Using VASP at the PBEsol level, we searched for the biaxial strain in the (001) plane giving Fe3Ni2 (P4/mmm) a strain normal to the plane of 0.97 %, within 0.20 %. We can carry out calculations at -2, -1, +1 and +2 %, and at no other settings.

Starting at +2 %, we obtain −1.96 %. At this stage the value is too low. Given that a crystal that is stretched in a plane usually gets thinner across it, the next setting is +1 %, at −0.94 %. A straight line through the last two runs reaches the target at about −0.9 %. The nearest available setting is −1 %, which gives 0.88 %. That is within the tolerance of the target, so the search stops here.